Sought: the biaxial strain in the (001) plane at which GaAs (zinc blende) has an in-plane stress of 1.31 GPa, within 0.20 GPa. Calculated with PBE in VASP. No settings other than -1.5, -0.75, +0.75 and +1.5 % are available for runs.

At +0.75 % the result is 0.77 GPa. The value so far is too low. Since more stretching needs more tensile stress, the next run uses +1.5 %, which gives 1.44 GPa. This meets the target within the tolerance. The search ends after two runs.